Using PBEsol in the unnamed plane-wave code, we searched for the share of Ga replaced by Al at which GaAs (zinc blende) has a lattice parameter a of 5.6744 Å, within 0.0008 Å. Only 0, 25, 50, 75 and 100 % are available as settings for the runs.

The first run, at 50 %, gives 5.6680 Å.

The value is too low, and one run does not show which way to go. A run at 25 % gives 5.6639 Å.

A straight line through the last two runs points to about 89 %. The run at 100 %, the nearest setting, gives 5.6747 Å.

The target was 5.6744 Å, and this result is within the tolerance. The search ended after three runs.